For HfO2 (P4_2/nmc), the share of Hf replaced by Zr is varied until the mean nearest-neighbour distance comes to 2.0614 Å, within 0.0009 Å. The calculations use PET-OMAD-S in UPET 0.3.1. The choice of setting is restricted to 0, 25, 50, 75 and 100 %.

At 100 %, the result is 2.0702 Å.

The value from the first run, taken at a range limit, exceeds the target. The search continues on the one open side with 75 %, which gives 2.0614 Å. This is within the tolerance, and the search ends after two runs.